A worked search: the mean nearest-neighbour distance of crystals of space group P4/nmm

In this example we had 14 crystals of space group P4/nmm and wanted to find one with a mean nearest-neighbour distance of 2.20 Å, within 0.04 Å. We calculated the mean nearest-neighbour distance with rev-vdW-DF2 in VASP, one candidate at a time. To guide the search, we used the mean atomic mass, which was already known for all candidates. The table below gives it.

```
candidate  mean atomic mass (u)
TlF                         112
ZnCu2O3                      40
CaClF                        32
MgSn2Se3                     83
LiHO                          8
Ca2FeClO3                    31
SnO                          67
MgSn2O3                      52
MgCdO2                       42
CaPbCl4                      65
MgSn2S3                      60
NbCrN                        53
TiCd                         80
GeSnTe2                     112
```

Our choice was guided by earlier results for crystals of space group P4/nmm. In those, a higher mean atomic mass had mostly come with a larger mean nearest-neighbour distance.

As the first candidate we took CaClF. The result was 2.55 Å. Too high. We moved to a crystal with a lower mean atomic mass and chose LiHO, at 8 u. Its result was 1.30 Å. Using a linear estimate from the last two results, we expected the target at a mean atomic mass of about 25 u. Among the remaining candidates, Ca2FeClO3 was nearest, at 31 u. It gave 2.18 Å. That was close enough, and we had found the crystal we were after.